Tuning the volume per atom of ScVO4 (I4_1/amd) by biaxial strain in the (001) plane

At which biaxial strain in the (001) plane does the volume per atom of ScVO4 (I4_1/amd) come to 11.93 Å³, within 0.02 Å³? Calculations with PBEsol in Quantum ESPRESSO 7.5 are used to answer this. The available settings are limited to 0, +1, +2 and +3 %.

A first run at +1 % yields 11.77 Å³.

The last result is too low. Given that stretching a crystal usually gives it more volume, the search moves to +2 %. This setting yields 11.93 Å³.

With this result the target of 11.93 Å³ is met within the tolerance, after two runs in total.